Target: a volume per atom of 19.1 Å³ for YRh (CsCl type), within 0.1 Å³. Variable: pressure. Method: SevenNet-l3i5 in SevenNet. The available settings are limited to 0, 2, 4 and 8 GPa.

Run 1 at 0 GPa yields 20.4 Å³. The value is too high. Since pressure lowers the volume per atom, the next setting is 2 GPa, which gives 20.0 Å³. The last two runs, joined by a straight line, put the target near 6.5 GPa. The run at 8 GPa, the closest setting available, gives 19.1 Å³. The target is 19.1 Å³, and this result is within tolerance. The search ends after three runs.